Using HSE06@PBE in GPAW, candidates from 11 crystals that contain tin are calculated one after another to find a band gap of 4.59 eV, within 0.10 eV. Structures used here come from an earlier relaxation with PBE.

For every candidate, the known mean atomic mass is given in the following table.

| candidate | structure | mean atomic mass (u) |
|---|---|---|
| MgZn3Si2Sn2N8 | C2 | 39.1 |
| ZrHfSn2O6 | P4/mmm | 60.3 |
| Cs2Sn2I3Cl3 | P-4m2 | 99.0 |
| HfSi2Ge2SnN8 | Pm | 43.6 |
| HfSnO4 | Cmmm | 60.2 |
| SiGe2SnO8 | Pmmm | 35.0 |
| SnO2 | C2 | 50.2 |
| TlAuSnF6 | P3m1 | 70.4 |
| ZrSi2SnO8 | Immm | 32.8 |
| ZrHf2SnSe8 | P1 | 99.9 |
| Si3SnO8 | Pmmm | 27.6 |

In earlier results for crystals that contain tin, the band gap is mostly smaller where the mean atomic mass is higher. This is used to choose the next candidate.

For SiGe2SnO8, the first candidate, the band gap comes out as 2.97 eV. Too low. Next comes Si3SnO8, whose mean atomic mass is lower, at 27.6 u, and its result is 4.72 eV. According to a straight line through the last two points, a mean atomic mass of about 28.1 u should meet the target. The closest remaining choice, ZrSi2SnO8 at 32.8 u, gives 4.02 eV. No remaining candidate has a mean atomic mass between 27.6 u and 32.8 u, which is where the results so far and the guiding rule put the wanted crystal. The search therefore ends without finding it. The nearest value was 4.72 eV, obtained for Si3SnO8.